This run series determines the biaxial strain in the (0001) plane at which the minimum direct gap of Pb2SeS (R-3m) reaches 0.436 eV, within 0.004 eV. Each run is a PBE calculation in VASP. Calculations are restricted to the settings -1.5, -0.75, 0, +0.75 and +1.5 %.

The starting setting is 0 %. The calculated value there is 0.466 eV. The target is lower than this result. A second point is needed to find the direction. At +0.75 %, the value is 0.477 eV. A linear estimate from the last two runs puts the target near -2.05 %. The closest setting that can be used is -1.5 %. It gives 0.400 eV. Fitting a straight line to the last two runs gives an estimate of -0.45 %. The run is made at -0.75 %, the nearest available setting. The result is 0.438 eV. The result matches the target of 0.436 eV within the tolerance. No further runs are needed.